The aim is a minimum direct gap of 0.604 eV (tolerance 0.006 eV) for GaInN2 (Pmc2_1), to be reached by varying the strain along [010] under uniaxial stress. Calculations use PBE in GPAW 26.7.0. Prior relaxation of the structures used PBEsol. Runs can be carried out only at -1.5, -0.75, 0, +0.75 and +1.5 %, with no intermediate settings.

We start at +1.5 % and obtain 0.514 eV. The opening run at the edge of the range produced a value that is too low. With one side excluded, the search continues at 0 %, which yields 0.573 eV. Drawing a straight line through the last two results points to about −0.79 %. The run at −0.75 %, closest to this, gives 0.600 eV. The result is close enough to the target of 0.604 eV, so no further runs are needed.